Finding the pressure at which MgGeN2 (P3m1) reaches a given density

In this exercise we look for the pressure at which MgGeN2 (P3m1) has a density of 4.377 g/cm³, within 0.010 g/cm³. The calculations are done with WC in Quantum ESPRESSO 7.5. The setting cannot be varied freely here, because results can be obtained at 0, 2, 4, 6 and 8 GPa and at no other values.

The first run, at 0 GPa, gives 4.314 g/cm³. So far the value is too low. Since pressure raises the density, the next setting should lie on the side that corrects this, and we therefore try 2 GPa, which gives 4.376 g/cm³. That settles it: 2 GPa gives 4.376 g/cm³, which meets the target of 4.377 g/cm³ after two runs.